The task is to find a crystal with a lattice parameter a of 6.3885 Å, within 0.0400 Å. There are 12 crystals of space group R3 to choose from. We calculate them one by one with rVV10 in the unnamed code.

Each candidate's mean atomic mass is known in advance. It is listed below.

| candidate | mean atomic mass (u) |
|---|---|
| CuAgTcCl6 | 53.5 |
| Zr3SeS5 | 57.0 |
| Cr2SiGeSe6 | 67.9 |
| Ti2PbBiO6 | 60.8 |
| Co3IrSi4 | 60.2 |
| Cr2SiGeTe6 | 97.0 |
| GaAsP2Se6 | 68.0 |
| AgAuTcCl6 | 68.3 |
| GaAsP2Te6 | 97.2 |
| Hf3Te5Se | 139.2 |
| LiAgTcCl6 | 47.2 |
| Sn3Te5Se | 119.2 |

We choose the next candidate with a rule from earlier results. For crystals of space group R3, the lattice parameter a is mostly larger when the mean atomic mass is higher.

Our first choice is Ti2PbBiO6. The calculated lattice parameter a is 5.2168 Å. The value is below the target. Next comes Sn3Te5Se, whose mean atomic mass is higher at 119.2 u. The result is 7.6052 Å. Linear estimate puts the mean atomic mass at about 89.4 u, so Cr2SiGeTe6 (97.0 u) is next. It gives 6.9390 Å. The straight line through the last two results reaches the target at a mean atomic mass of about 78.7 u, and AgAuTcCl6 (68.3 u) is closest among those left. It gives 6.4494 Å. A linear estimate through the two most recent results gives a mean atomic mass of about 64.7 u. Of the candidates still available, Cr2SiGeSe6 lies nearest at 67.9 u, and its result is 6.3836 Å. So this is the crystal we were looking for.